Calculations with CHGNet 0.3.0 in the chgnet package, made one candidate at a time, are used to find which of 14 crystals that contain nitrogen reaches a volume per atom of 10.65 Å³, within 0.30 Å³. The mean atomic mass of each candidate is already known, and is listed below.

| candidate | structure | mean atomic mass (u) |
|---|---|---|
| InN | Pa-3 | 64.41 |
| Ti5CN4 | I4/m | 30.74 |
| ZnSnN2 | P3m1 | 53.03 |
| Al3BN4 | P3m1 | 18.47 |
| Ti5CN4 | Immm | 30.74 |
| ZrCr3N4 | Cmmm | 37.91 |
| Hf3TiN4 | Pm-3m | 79.92 |
| ScIn3N4 | R3m | 55.68 |
| GaIn3N4 | P3m1 | 58.78 |
| GaAl3N4 | P-4m2 | 25.84 |
| VMoN2 | P-3m1 | 43.73 |
| Fe3NiN | Pm-3m | 48.05 |
| Al7InN8 | P3m1 | 25.98 |
| TiHgSbN | P3m1 | 96.06 |

Previous results for crystals that contain nitrogen suggest a useful rule: where the mean atomic mass is higher, the volume per atom is mostly larger too. The search makes use of this.

For GaIn3N4, the first crystal calculated, the volume per atom is 14.98 Å³. That is too high, so the next candidate should have a lower mean atomic mass: ZrCr3N4, with 37.91 u. It gives 9.68 Å³. A linear estimate from the two latest results places the target at about 41.73 u in mean atomic mass. VMoN2, at 43.73 u, is the closest remaining candidate, giving 9.39 Å³. VMoN2 goes the wrong way, which shows that the mean atomic mass alone does not decide the outcome. The search continues. To bring the value up, the next choice has a higher mean atomic mass: ZnSnN2, at 53.03 u, giving 14.08 Å³. Joining the last two results with a straight line gives a mean atomic mass of about 46.23 u for the target, and among the remaining crystals Fe3NiN (48.05 u) lies nearest. Its result is 10.55 Å³. This is the crystal being sought, so the search ends here.